Selecting a crystal with a target minimum direct gap from crystals of space group I-4

Among 9 crystals of space group I-4, the aim was to find one with a minimum direct gap of 4.06 eV within 0.10 eV. The minimum direct gap was calculated for one candidate at a time with r2SCAN+D3(BJ) in the unnamed plane-wave code. The volume per atom of each candidate, known from earlier calculations, is listed below.

```
candidate   volume per atom (Å³)
Zn2GeSnAs4                23.515
InAgGeSe4                 25.982
NbInS4                    26.543
ZrHf2TiO8                 10.861
Ba2SiGeN4                 14.921
LiGeBO4                    9.852
LiIn2AgS4                 23.286
Zn2SiGeAs4                21.640
Al2GaInN4                 11.676
```

Among crystals of space group I-4, earlier results showed that the minimum direct gap was mostly smaller where the volume per atom was larger, and candidates were chosen accordingly.

Starting with Al2GaInN4, we obtained 2.61 eV. The result was too low, so a crystal with a smaller volume per atom was chosen next: LiGeBO4, with a volume per atom of 9.852 Å³. It gave 5.88 eV. A straight line through the last two results placed the target at a volume per atom of about 10.867 Å³. Of the remaining candidates, ZrHf2TiO8 came closest (10.861 Å³) and gave 4.05 eV. This crystal was therefore the one sought, and the search ended.